# Picking one of the crystals that contain scandium by its band gap

Question: which of 14 crystals that contain scandium reaches a band gap of 3.1 eV, within 0.1 eV? Candidates are taken one by one and calculated with r2SCAN in VASP. The mean nearest-neighbour distance of each candidate is known from earlier calculations:

```
candidate              mean nearest-neighbour distance (Å)
MgScGa (half-Heusler)                               2.7906
Sc3AlCd2O8 (R-3m)                                   2.0371
Y3Sc2InN6 (P3m1)                                    2.3544
ScGa3 (Cu3Au type)                                  2.8838
Ba2ScNbO6 (Pmm2)                                    2.1493
ScNiSb (half-Heusler)                               2.6348
Sc5GaN6 (P4/mmm)                                    2.1924
Sc3AlN4 (I4/mmm)                                    2.1513
Y3Sc2InN6 (Cm)                                      2.3116
ScNbSi2O8 (I-4m2)                                   1.6984
ScAl2In3N6 (P2/m)                                   2.1745
Y3ScAl2N6 (Pmmm)                                    2.2818
Sc3Co2Ge3 (Cmcm)                                    2.5089
Sc3In2N5 (I4/mmm)                                   2.2552
```

To choose among the candidates, we use what earlier results show for crystals that contain scandium: a larger mean nearest-neighbour distance mostly comes with a smaller band gap.

1. For MgScGa, the first candidate, the result is 0.2 eV.
2. Below the target. Next is ScNbSi2O8, with a mean nearest-neighbour distance of 1.6984 Å, which is smaller. The calculation gives 3.3 eV.
3. Above the target. Next is Sc3AlCd2O8, with a mean nearest-neighbour distance of 2.0371 Å, which is larger. The calculation gives 3.1 eV.

The result is within the tolerance. This is the crystal we were searching for.